The aim is to find, among 9 crystals with the Heusler structure that contain copper, one with a minimum optical phonon frequency of 151.4 cm⁻¹ to within 3.0 cm⁻¹. Candidates are calculated one after another using PET-OMat-S in UPET.

For each candidate, the bulk modulus is known from earlier calculations and is given here.

```
candidate	bulk modulus (GPa)
TiCu2Ag	129
Li2InCu	41
AlCu2Ag	118
Al2CoCu	145
Al2CuRh	152
Cu2AgSn	98
Ti2CuMo	144
CdCu2Pb	68
In2CoCu	101
```

Earlier results for crystals with the Heusler structure that contain copper show that those with a higher bulk modulus mostly have a higher minimum optical phonon frequency, and this guides the choice.

Calculation begins with TiCu2Ag, which gives 144.6 cm⁻¹. This is too low, so a crystal with a higher bulk modulus comes next: Al2CoCu, whose bulk modulus is 145 GPa. It gives 151.2 cm⁻¹. With a result of 151.2 cm⁻¹, Al2CoCu meets the target of 151.4 cm⁻¹, and the search ends after two runs.